**Finding the share of In replaced by Sc that gives InN (rock salt) a chosen bulk modulus**

The task is to find the share of In replaced by Sc at which InN (rock salt) has a bulk modulus of 207.71 GPa, to within 3.00 GPa. The calculations use MS2 in VASP. Only the following settings are available for runs: 0, 25, 50, 75 and 100 %.

At 0 %, the starting point, the result is 167.14 GPa. An initial calculation at the limit of the range gave a value below the target. Only settings in one direction are therefore left, and 25 % follows with 184.69 GPa. The linear estimate from the last two runs is about 58 %. The nearest setting we can use is 50 %, and it yields 195.07 GPa. If the value changes linearly, the target lies at about 80 %. So we take 75 %, the nearest setting, and find 207.51 GPa. The result at 75 %, 207.51 GPa, is close enough to 207.71 GPa, and we stop after four runs.